**Mean nearest-neighbour distance of AgGaS2 (I-42d) as a function of pressure**

This search uses PBEsol in the unnamed code to find out at which pressure the mean nearest-neighbour distance of AgGaS2 (I-42d) comes to 2.333 Å, within 0.002 Å. Runs can be done only at 0, 1, 2 and 4 GPa, and at no other settings.

The first run, at 2 GPa, gives 2.323 Å. The current value is too low. It is known that pressure usually brings the atoms closer together, so 0 GPa is the sensible next setting. It gives 2.342 Å. Using a straight line through the two latest runs, the estimate is about 0.9 GPa. The nearest setting available is 1 GPa. Result: 2.332 Å. That is within tolerance of the target, so the search stops here after three runs.